**Tuning the lattice parameter b of In2S3 (Cc) by share of S replaced by Se**

Which share of S replaced by Se gives In2S3 (Cc) a lattice parameter b of 7.178 Å, within 0.010 Å? Runs with PET-MAD-S 1.6 in UPET settle it. The available settings are 0, 33.3, 66.7, 83.3 and 100 %, and no others.

At 33.3 %, the first result is 7.071 Å. Since one run cannot tell which way raises the value, the next run is at 0 %, giving 7.017 Å. A linear estimate based on the last two runs gives about 99 %. The closest setting available is 100 %, with 7.253 Å. A straight line through the last two results points to roughly 68 %. We take 66.7 %, the nearest setting available, and get 7.176 Å. The result is close enough to 7.178 Å, and the search ends here.